### Search over biaxial strain in the (001) plane for a set volume per atom of Si2GeN4 (P2_1/m)

Target: a volume per atom of 11.057 Å³ for Si2GeN4 (P2_1/m), within 0.020 Å³. To get there, the biaxial strain in the (001) plane is changed and each run is calculated in UPET 0.3.1 with PET-OMAD-S+D3(BJ). Runs can be done only at -0.8, 0, +0.8 and +1.6 %.

At 0 % the result is 10.943 Å³. So far the value is too low. Known from physics: stretching a crystal usually gives it more volume. Next run uses +1.6 % and gives 11.152 Å³. The last two runs, joined by a straight line, put the target near +0.87 %. Next is +0.8 %, the nearest available, with 11.048 Å³. Target reached, and the search ends after three runs.

In the order they were carried out, the runs were as follows.

```
strain (%)  volume per atom (Å³)
0                         10.943
1.6                       11.152
0.8                       11.048
```